Among 11 crystals that contain barium, one with a formation energy of -2.017 eV/atom (tolerance 0.100 eV/atom) is sought. The formation energy is calculated candidate by candidate using PBEsol in VASP 6.6.1. Previously calculated values of the volume per atom are as follows for each candidate.

```
candidate   structure  volume per atom (Å³)
BaCr3O4          Cmmm                15.251
Ba2CeCrS6      P4/mmm                24.916
BaSrZrHfO6         Cm                14.019
BaNiPdAs2       I-4m2                20.479
BaPd2SeC         P4mm                18.886
BaCaZr2O6          Pm                14.415
BaSrBrN          P2/m                26.247
BaTiSO2        P4/mmm                15.909
BaSrTiO4         I4mm                14.347
KBa2BrO6        Fm-3m                14.802
BaSrZr2O6      P4/mmm                14.416
```

Among crystals that contain barium, a larger volume per atom has mostly gone with a higher formation energy in earlier results. The search uses this to pick the next candidate.

The first calculation, for BaPd2SeC, gives a formation energy of -0.187 eV/atom. As the result is too high, the search moves to a smaller volume per atom, choosing BaSrZrHfO6 (14.019 Å³). This gives -3.458 eV/atom. Drawing a straight line through the two latest results gives a volume per atom of about 16.163 Å³. BaTiSO2, with 15.909 Å³, is the nearest of those remaining and gives -2.465 eV/atom. The search ended without a match. Going by the results so far and the rule that guided the search, the wanted crystal should have a volume per atom between 15.909 Å³ and 18.886 Å³, but none of the untried candidates falls within that range. The closest result was that of BaTiSO2, at -2.465 eV/atom.